# Target elastic constant C11: a search through crystals of space group P3m1

The question is which of 9 crystals of space group P3m1 has an elastic constant C11 of 88 GPa, within 7 GPa. The elastic constant C11 is calculated with SevenNet-0 in SevenNet 0.13.0, one candidate at a time. Earlier calculations give the volume per atom for every candidate. The table lists them.

| candidate | volume per atom (Å³) |
|---|---|
| Hg2BiI | 35.66 |
| AgRh2Ru | 15.07 |
| GdLuO3 | 13.60 |
| Si5Ge2SnC4 | 14.35 |
| Zn2CdHgS4 | 23.30 |
| InBP2 | 17.53 |
| In2NiAgPd | 18.52 |
| Cd7HgTe2S6 | 28.66 |
| ScGaIn4N6 | 15.10 |

Among crystals of space group P3m1, a larger volume per atom mostly goes with a lower elastic constant C11. Earlier results show this. The search uses it as a guide.

Hg2BiI is calculated first. It gives 15 GPa. Too low. The next pick is Cd7HgTe2S6, whose volume per atom is smaller, at 28.66 Å³. It gives 61 GPa. The target should lie near a volume per atom of 24.55 Å³, by a straight line through the last two results. Zn2CdHgS4 has 23.30 Å³, the nearest value left. The calculation gives 81 GPa. Its value meets the target of 88 GPa within the tolerance. The search stops with this crystal.